For ZrTi2TaSi4 (Cmmm), the volume per atom depends on the biaxial strain in the (001) plane. The aim is a volume per atom of 15.354 Å³, within 0.020 Å³. We calculate it with PBEsol in VASP. Runs are possible at -2.25, -1.5, -0.75 and 0 %, and at no other setting.

The first run, at 0 %, gives 15.393 Å³. The current value is too high. We recall that stretching a crystal usually gives it more volume. This points to -1.5 % as the next setting, and the calculation gives 15.200 Å³. The target lies between the results at -1.5 % and 0 %. The next run is therefore at -0.75 %, between the two. It gives 15.298 Å³. The settings -0.75 % and 0 % are neighbours, and the target of 15.354 Å³ lies between their results. Neither result is within the tolerance. The closest is 0 %, with 15.393 Å³. A straight line between the two results reaches the target at about -0.31 %.